The goal is a volume per atom of 23.36 Å³, within 0.30 Å³, for ZrCl4 (P2/c), and the setting we vary is the pressure. All runs use r2SCAN+D3(BJ) in VASP 6.6.1. Runs are only possible at the following settings: 0, 2, 4 and 8 GPa.

At 0 GPa, the first calculation yields 27.27 Å³. Our current value is too high. Physics points the way here: pressure lowers the volume per atom. Following that, we moved to 4 GPa and obtained 23.20 Å³. That is close enough to the target of 23.36 Å³, and no further runs are needed.